The search covers 11 crystals of space group Pm. The goal is a formation energy of -0.82 eV/atom within 0.03 eV/atom, calculated for each candidate in turn with PBE+D3(BJ) in GPAW 26.7.0.

The table below lists the mean atomic mass of every candidate, which is already known.

```
candidate      mean atomic mass (u)
Sb3AsTe4Se2                   110.9
ZrVSe2S2                       60.7
ReW2MoSeS7                     79.4
Al8Te3Se3S2                    56.2
Sn2Se3S                        84.4
Hf2PS2Cl                       81.3
V2W2Se5S3                      80.0
Bi2Sb2Te2SeS3                 109.2
W2Mo2SeS7                      71.9
VInP2Br2                       64.6
NbMoTe2Se2                    100.3
```

Among crystals of space group Pm, those with a higher mean atomic mass mostly have a higher formation energy in earlier results, and this guides our choice. You start with V2W2Se5S3, which gives -0.74 eV/atom. The result lies above the target. You move to a lower mean atomic mass and pick ReW2MoSeS7 (79.4 u), which yields -0.80 eV/atom. That matches the target of -0.82 eV/atom, and the search ends after two runs.